My question here is which of 8 crystals that contain gallium reaches a formation energy of 0.27 eV/atom, with a tolerance of 0.06 eV/atom. I answered it by calculating candidates one after another with MS-PBEl in VASP. For each candidate I already have the volume per atom from previous calculations, which the following table lists.

\begin{tabular}{lr}
\hline
candidate & volume per atom (Å³) \\
\hline
AlGa2Ag3O6 (C2/m) & 11.91 \\
AlGa2Cu3O6 (C2/m) & 10.84 \\
CaGaAsO (P6\_3mc) & 19.51 \\
GaB2Sb3 (Imm2) & 21.46 \\
GaB2As3 (Imm2) & 16.50 \\
GaB2P3 (Imm2) & 14.20 \\
NbGaN2 (P3m1) & 12.55 \\
Ga4CuIr (I422) & 15.31 \\
\hline
\end{tabular}

For crystals that contain gallium, previous results indicate that the formation energy is mostly higher when the volume per atom is larger. This tells me which candidate to take next. The search starts with AlGa2Cu3O6. Its formation energy is −1.51 eV/atom. The result is below the target. Moving to a larger volume per atom, I took CaGaAsO, at 19.51 Å³, which gives −1.61 eV/atom. The result for CaGaAsO does not follow the rule of thumb and lies further from the target. The volume per atom is therefore not the only factor, and I continue. Since the value falls short of the target, the next candidate should have a larger volume per atom. I chose GaB2Sb3 (21.46 Å³) and obtained 0.28 eV/atom. That matches the target of 0.27 eV/atom, and the search among the crystals is complete.